Among 12 crystals of space group Pmmm, we look for a density of 11.30 g/cm³. A deviation of up to 0.30 g/cm³ is accepted. Candidates are calculated one by one with SCAN, using VASP 6.6.1.

For every candidate, we already know the mean atomic mass:

| candidate | mean atomic mass (u) |
|---|---|
| Pb4Se3S | 137.2 |
| HfVSi2 | 71.4 |
| Fe2CoNi4Pd | 64.0 |
| VMoSi2 | 50.8 |
| TiMoSi2 | 50.0 |
| VWSi2 | 72.7 |
| Ru3W | 121.8 |
| TiNbSi2 | 49.2 |
| Hf2TiRuN4 | 70.2 |
| Pd2Pt2GeSn | 132.4 |
| ZrHf2RuN4 | 75.7 |
| Ca3SnSe4 | 69.4 |

Earlier results for crystals of space group Pmmm show that a higher mean atomic mass mostly goes with a higher density. This guides the choice.

1. For TiMoSi2, the first candidate, the density is 5.84 g/cm³.
2. The result is below the target. Next: a crystal with a higher mean atomic mass, namely Ru3W (121.8 u). Result: 14.44 g/cm³.
3. Too high. We move to a lower mean atomic mass and pick ZrHf2RuN4, whose mean atomic mass is 75.7 u. This gives 11.24 g/cm³.

So this is the crystal we were looking for.